### The mean nearest-neighbour distance across crystals that contain nitrogen: a search for a set value

Which of 14 crystals that contain nitrogen has a mean nearest-neighbour distance of 1.9385 Å, within 0.0200 Å, is determined by calculating the mean nearest-neighbour distance of one candidate at a time with PBE in the unnamed plane-wave code.

The table below gives the known mean atomic mass of every candidate.

```
candidate,mean atomic mass (u)
TaNb3N4 (C2),64.5
YGaIn2N4 (Pmm2),55.5
ScAl3Ga2N6 (P3m1),29.1
ZrHfNbN3 (P3m1),67.4
HfSi5N8 (I-4),30.8
NbMo3C2N2 (P3m1),54.1
HfTi4V2N7 (R3m),40.7
Ni2BrN (P-6m2),52.8
Al2Ga3InN6 (C2/m),38.5
YSc2GaN4 (I4/mmm),38.1
ScGaInN3 (Imm2),45.3
HfTaCN (P3m1),96.4
ScAlGa2In2N6 (Cm),43.8
KAg3H2N2 (R3m),49.1
```

Earlier results show that for crystals that contain nitrogen the mean nearest-neighbour distance is mostly larger when the mean atomic mass is higher. The choice of candidates follows this trend.

1. The search begins with YSc2GaN4, which gives 2.1931 Å.
2. As the result lies above the target, ScAl3Ga2N6 is chosen next for its lower mean atomic mass of 29.1 u. It yields 1.9338 Å.

This lies within the tolerance, which identifies this crystal as the one sought.